Calculations with PET-MAD-S 1.6 in UPET were used to find the pressure at which the volume per atom of CuSbC2O6 (R-3) came to 11.221 Å³, to within 0.030 Å³. Runs were available for 0, 1.5, 3 and 4.5 GPa, and only for these.

At 3 GPa, the starting point, the result was 10.862 Å³.

0 GPa was run next and gave 11.219 Å³. It lay on the side indicated by physics, since pressure lowers the volume per atom and the value so far had been too low.

This was within the tolerance, and the search ended after two runs.